Screening crystals that contain strontium for a chosen formation energy

The problem is to find which of 16 crystals that contain strontium has a formation energy of -0.84 eV/atom, within 0.10 eV/atom. The formation energy is calculated with revPBE in SIESTA, for one candidate at a time.

We begin from the values of mean nearest-neighbour distance found in earlier calculations, which are given for each candidate in the table.

```
candidate            mean nearest-neighbour distance (Å)
Sr2HfTiN4 (C2/m)                                    2.31
Sr2HfSnN4 (C2/m)                                    2.38
Sr2HfSnO6 (Fm-3m)                                   2.25
SrTi2SnO6 (Amm2)                                    1.99
Sr2MnCoO5 (P4/mmm)                                  2.08
SrO2 (I4_1/amd)                                     2.16
Sr2NbRuO6 (I4/m)                                    2.14
BaSr2Ti3O9 (Cmmm)                                   2.15
BaSrTi2O6 (R3m)                                     2.05
SrAg4Sb2 (R-3m)                                     2.97
SrTaZnO4 (I4mm)                                     2.05
SrZnOsO4 (I4mm)                                     2.03
Sr3Ca (Cu3Au type)                                  4.10
Ba3Sr3Sn2S2 (P-4m2)                                 3.15
SrCoSO (Pmmm)                                       2.28
BaSrO2 (P4/mmm)                                     2.73
```

Earlier results for crystals that contain strontium show that those with a larger mean nearest-neighbour distance mostly have a higher formation energy as well. This guides the choice of the next candidate.

We begin with SrO2, for which the calculation gives -1.23 eV/atom.

This is too low, so a crystal with a larger mean nearest-neighbour distance is taken next: Sr2HfSnN4, with a mean nearest-neighbour distance of 2.38 Å. It gives -0.88 eV/atom.

The value is within the tolerance of the target, and this crystal is the one sought.